**Screening crystals that contain bismuth for a target effective electron mass**

We search 13 crystals that contain bismuth for a crystal with an effective electron mass of 0.083 mₑ, accepting deviations up to 0.020 mₑ. Each candidate is calculated separately with PBEsol in VASP 6.6.1.

The starting point is the band gap of the candidates, taken from earlier calculations and given in the following table.

```
candidate,band gap (eV)
Al4GaBi3O12 (R3),2.491
Y2ScBiO6 (R3),3.200
AgBi2S3Br (P2_1/m),0.602
Mg3BiH3 (Pm-3m),1.027
Tl2AgBiCl6 (Fm-3m),1.513
LuSc2BiO6 (P4/mmm),1.212
SrCdBiF (P4/nmm),0.396
Bi2IBrO2 (Pmn2_1),2.054
ZnSiBi2O6 (R3),2.867
YIn2BiO6 (P-3m1),1.276
LaSc2Al2Bi3O12 (P-4),1.889
KMgBi (P4/nmm),0.462
Bi2SeS2 (Pnma),0.936
```

Among crystals that contain bismuth, a larger band gap has in earlier results mostly gone together with a larger effective electron mass. The search uses this to decide which candidate to try. As the first candidate we take LuSc2BiO6. Its effective electron mass comes out at 0.284 mₑ. To bring the value down toward the target, a crystal with a smaller band gap is chosen next: Mg3BiH3, at 1.027 eV, which gives 0.196 mₑ. From the last two results on a straight line, the target lies at about 0.789 eV in band gap. The run on Bi2SeS2 (0.936 eV) gives 0.301 mₑ. Against the expectation, the value for Bi2SeS2 lies further from the target, which shows that the band gap does not determine the outcome by itself. We proceed with the search. Because the last result is too high, we move to AgBi2S3Br, whose band gap of 0.602 eV is smaller. The calculation yields 0.295 mₑ. Since the result lies above the target, we turn to a crystal with a smaller band gap, namely SrCdBiF at 0.396 eV. It gives 0.070 mₑ. The crystal therefore matches the target within the tolerance and is the one the search was looking for.